The question here is at which thickness of a film with (111) faces the band gap of Cu2O (Pn-3m) reaches 0.547 eV, within 0.010 eV. We answer it with PBEsol calculations in GPAW 26.7.0. The settings we can run are 4.9, 7.3, 9.8 and 12.2 Å, and those are the only ones available to us.

The first run is at 7.3 Å, and it gives 0.595 eV. The value is above the target, and one point doesn't show us the direction. A second run at 4.9 Å gives 0.753 eV.

That step went the wrong way, so we go to the other side, to 12.2 Å. It gives 0.492 eV. Now the target is bracketed by 7.3 Å and 12.2 Å. The next run is at 9.8 Å, in between, and it gives 0.542 eV. This is close enough to 0.547 eV, and we can stop after four runs.